Among 11 crystals of two elements, one with an effective electron mass of 0.151 mₑ, within 0.030 mₑ, is sought. Candidates are calculated one at a time with LDA in PySCF. The structures used here had earlier been relaxed with PBEsol.

Earlier calculations give the minimum direct gap of each candidate, as listed below.

| candidate | minimum direct gap (eV) |
|---|---|
| BP (zinc blende) | 3.4 |
| BaBr2 (Pnma) | 4.3 |
| InP (zinc blende) | 0.4 |
| Cs2Te3 (Cmc2_1) | 0.4 |
| ZnO (rock salt) | 2.3 |
| Si3Ge5 (P-43m) | 0.5 |
| BaI2 (Pnma) | 3.5 |
| BaCl2 (Pnma) | 5.1 |
| AlP (zinc blende) | 3.1 |
| CdTe (zinc blende) | 0.6 |
| ZnS (wurtzite) | 2.0 |

Among crystals of two elements, a larger minimum direct gap mostly goes with a larger effective electron mass, according to earlier results. The choice of candidate follows this.

BaBr2 comes first. Its effective electron mass is 0.298 mₑ. The result is too high. Next is BP, whose minimum direct gap is smaller at 3.4 eV, and it gives 0.302 mₑ. Against expectation, the value for BP moves off target. Other factors besides minimum direct gap play a part, and the search goes on. Since the value is too high, ZnO follows, with its smaller minimum direct gap of 2.3 eV. The result is 0.185 mₑ. A straight line through the last two results puts the target at a minimum direct gap of about 2.0 eV. Of those left, ZnS comes nearest (2.0 eV), and it gives 0.160 mₑ. That meets the target: ZnS, with 0.160 mₑ, found in four runs.